**Locating the biaxial strain in the (001) plane at which BaSrTi2O6 (Cm) reaches a target minimum optical phonon frequency**

At which biaxial strain in the (001) plane does the minimum optical phonon frequency of BaSrTi2O6 (Cm) reach 92 cm⁻¹, within 2 cm⁻¹? This is answered with r2SCAN calculations in the unnamed plane-wave code. Runs are available only at 0, +1.5, +3 and +4.5 %.

Run 1 at 0 % yields 103 cm⁻¹. Run one sat at the edge of the available settings and came out too high. With one side left to search, +3 % is next. Result: 88 cm⁻¹.

A straight line through the last two runs reaches the target at about +2.2 %. The nearest available setting, +1.5 %, gives 97 cm⁻¹. Result: no suitable setting. The target, 92 cm⁻¹, is bracketed by +1.5 % and +3 %, which are adjacent among the available settings. Neither is within tolerance. The nearest value, 88 cm⁻¹, comes from +3 %. Interpolating linearly gives about +2.3 %.